A screen of crystals that contain phosphorus by minimum direct gap

The target is a minimum direct gap of 0.311 eV, within 0.050 eV. There are 11 crystals that contain phosphorus to choose from. Candidates are calculated one by one, using PBEsol in VASP. The formation energy of every candidate is known from earlier calculations. Here they are.

```
candidate    structure  formation energy (eV/atom)
AlGa4As3P2         R3m                     −0.3649
Al5Sb3AsP          R3m                     −0.2084
Al2Ga2AsP3        Amm2                     −0.4503
In5As2P3         I-4m2                     −0.1955
Al5InP6           Pmm2                     −0.5060
YZnPO             R-3m                     −1.9433
B6PN5               R3                     −0.8738
B3Sb2P           I-4m2                      0.2233
K2CuPCl6         Fm-3m                     −1.1286
Ga2InAsP2           Cm                     −0.3034
ZnSiAsP     I2_12_12_1                     −0.2331
```

Earlier results cover crystals that contain phosphorus. In them, the minimum direct gap is mostly smaller where the formation energy is higher. This helps decide which candidate to try.

1. The first calculation is for K2CuPCl6. It gives a minimum direct gap of 1.505 eV.
2. The value is too high. The next crystal, Al2Ga2AsP3, has a higher formation energy: −0.4503 eV/atom. It gives 1.317 eV.
3. The result is above the target. A crystal with a higher formation energy is needed. B3Sb2P has a formation energy of 0.2233 eV/atom, and it gives 0.285 eV.

The value lies within the tolerance. The crystal we wanted has been found.